# Search over share of O replaced by N for a target lattice parameter a in NbVO5 (Cc)

We search for the share of O replaced by N at which the lattice parameter a of NbVO5 (Cc) reaches 12.40 Å within 0.01 Å, computing each run with PBEsol in the unnamed plane-wave code. We restrict the calculations to the settings 0, 3.33, 5 and 10 %, since the setup admits no others.

Starting at 3.33 %, we find 12.36 Å. This is too low, and one run does not show which way to go, so we make a second run at 5 %. It gives 12.37 Å. A straight line through the last two runs reaches the target at about 10.0 %. The nearest available setting is 10 %, and it gives 12.40 Å. This lies within the tolerance, and the search ends after three runs.